## WS2 (single layer): finding the strain along the line at right angles to a shortest lattice vector under uniaxial stress that gives the wanted band gap

This search looks for the strain along the line at right angles to a shortest lattice vector under uniaxial stress giving WS2 (single layer) a band gap of 1.704 eV, with a tolerance of 0.010 eV. Each run is a PBE calculation in GPAW. Runs can only be done at 0, +0.8, +1.6 and +3.2 %. Nothing in between is available.

First run at +0.8 %: 1.776 eV.

As the value is too high and a single run gives no direction, the next run is at 0 %. It comes out at 1.816 eV.

A straight line through the last two runs reaches the target at about +2.24 %. The nearest setting available is +1.6 %, which gives 1.701 eV.

That is near enough to 1.704 eV. Search finished after three runs.